Runs with r2SCAN in VASP are used to locate the biaxial strain in the (100) plane at which the density of Ti6CN5 (C2/m) equals 5.308 g/cm³, within 0.008 g/cm³. The calculations can be done at 0, +0.75, +1.5 and +2.25 % and at no other settings.

Starting at +1.5 %, the result is 5.194 g/cm³. Current value: too low. Since stretching a crystal usually lowers its density, the next setting is +0.75 %. Result: 5.249 g/cm³. Straight-line estimate: -0.05 %. Next run at the nearest available setting, 0 %. Result 5.304 g/cm³. The target was 5.308 g/cm³, and this result is within tolerance. Done.